# A target Debye temperature among crystals of three elements

The aim is to find, among 11 crystals of three elements, one with a Debye temperature of 127.9 K, within 10.0 K. Candidates are calculated one after another with PET-MAD-S 1.6 in UPET. Known values of the volume per atom, from earlier calculations, are listed for each candidate below.

```
candidate,volume per atom (Å³)
HfCuN2 (P3m1),11.52
HfTa3C4 (P4/mmm),11.40
BeAgSb (P6_3mc),19.93
K4HgAs2 (R-3m),38.11
Si2Ge3Sn (C222_1),23.57
Sc3AlN4 (R-3m),10.50
CdGeAs2 (I-42d),25.27
HfRuTe (half-Heusler),20.53
CdPbP2 (R3m),27.18
K2MgI4 (I4/mmm),42.09
Ti4Al5Ag (P4/mmm),16.11
```

The search relies on a trend seen in earlier results for crystals of three elements. Those with a larger volume per atom mostly have a lower Debye temperature.

First comes CdGeAs2, with a Debye temperature of 262.8 K. Too high. The search moves to a larger volume per atom and takes CdPbP2 (27.18 Å³). Its result is 212.3 K. That is too high, so the next candidate has a larger volume per atom: K4HgAs2, with 38.11 Å³. It gives 144.3 K. A straight line through the last two results puts the target at a volume per atom of about 40.75 Å³. Of the remaining candidates, K2MgI4 comes nearest, with 42.09 Å³, and gives 134.0 K. The result meets the target value 127.9 K. This crystal is the one sought, found after four runs.